At what biaxial strain in the (001) plane does the volume per atom of NaNiO2 (C2/m) reach 9.74 Å³, to within 0.02 Å³? We answer this with calculations using r2SCAN in VASP 6.6.1. We can carry out runs at -3.6, -2.4, -1.2 and 0 % and at no other settings.

Starting at −3.6 %, we find 9.27 Å³.

So far the value is too low. Physics gives a clear hint here: stretching a crystal usually gives it more volume. Following that hint, we move to −1.2 % and obtain 9.58 Å³.

A straight line through the last two runs reaches the target at about 0.0 %. The nearest setting available is 0 %, which gives 9.74 Å³.

This is within the tolerance, and the search ends here after three runs.

For reference, every run from the steps above is collected in the following table, in the order in which it was made.

```
strain (%)	volume per atom (Å³)
-3.6	9.27
-1.2	9.58
0	9.74
```